Finding the share of Ti replaced by Co that gives Ti3InN (Pm-3m) the wanted lattice parameter a

The aim here is to find the share of Ti replaced by Co at which Ti3InN (Pm-3m) has a lattice parameter a of 4.21 Å, to within 0.02 Å, using SevenNet-l3i5 in SevenNet. The choice is restricted to the settings 0, 16.7, 83.3 and 100 %, since runs are possible at these values only.

Our first run is at 83.3 % and gives 3.91 Å. The value is below the target. One run alone cannot tell us the direction, so we try 100 % next and obtain 3.85 Å. That moved away from the target, so we turn around and try 0 %, which yields 4.20 Å. With the result inside the tolerance around the target of 4.21 Å, the search is complete.